# Finding the share of Cs replaced by K that gives Cs3ScV2O8 (P-3m1) a chosen mean nearest-neighbour distance

For Cs3ScV2O8 (P-3m1), the mean nearest-neighbour distance depends on the share of Cs replaced by K. The search seeks a mean nearest-neighbour distance of 2.06 Å, within 0.01 Å. The calculations use VASP with PBE. The possible settings are 0, 33.3, 66.7 and 100 %. Values between them were not calculated.

The search starts at 33.3 %. This gives 2.04 Å. The result is too low. A second run at 66.7 % shows the direction. It gives 2.00 Å.

The value moved away from the target. So 0 %, in the other direction, is tried next. It gives 2.06 Å. This is close enough to the target. The search took three runs in all.